## The strain along [110] under uniaxial stress at which La2Zr2O7 (Fd-3m) reaches a given band gap

The runs below search for the strain along [110] under uniaxial stress that gives La2Zr2O7 (Fd-3m) a band gap of 3.721 eV, allowing 0.007 eV either way. They were done with PBEsol in VASP. The settings covered by the runs are -3, -2, -1 and 0 %. No other settings can be checked with this data.

The first run, at 0 %, gives 3.862 eV. The first run used a setting at one end of the available range, and its value came out too high. Only settings on one side of it remain, so the next run uses -1 %. It gives 3.829 eV. The direction was right, but the step was too short. The next run, at -2 %, gives 3.783 eV. From a straight line through the last two points, the target lies at about -3.3 %. The run at -3 %, which is closest to that, gives 3.726 eV. Since this falls within the tolerance, the search is complete.